**Matching a desired effective electron mass across crystals of space group C2**

Calculations with VASP at the r2SCAN level are applied to 14 crystals of space group C2, one at a time, to find a crystal whose effective electron mass is 0.574 mₑ within 0.030 mₑ.

For each of the candidates, the minimum direct gap has already been calculated in earlier work, and these values are collected in the table below.

```
candidate     minimum direct gap (eV)
LaScSi2O7                         5.4
Zn6TeS5                           2.2
Sc6GaInN8                         1.4
Ga3AsP2O12                        4.6
Sc2In2P3F3                        0.9
Zr4Se7S                           1.9
In5As3P2                          0.5
Si4Se7S                           2.9
Al2GaIn5Te8                       1.0
Si3Sn3N8                          1.9
Al3GaOs2                          1.1
AlInHgTe2S2                       1.2
Zn2Cu4SiGeS8                      1.3
In2Cu2TeS3                        0.4
```

For crystals of space group C2, earlier results show that the minimum direct gap and the effective electron mass mostly rise together, with a larger minimum direct gap usually coinciding with a larger effective electron mass, and the search made use of this.

Beginning with Zn6TeS5, one obtains an effective electron mass of 0.186 mₑ. The value lies below the target, which points to a candidate whose minimum direct gap is larger. For Si4Se7S, with 2.9 eV, the result is 0.511 mₑ. Because the last value is too low, Ga3AsP2O12 is chosen next for its larger minimum direct gap of 4.6 eV, yielding 0.576 mₑ. As this result meets the target within the tolerance, this crystal is the one being looked for, and the search was complete after three runs.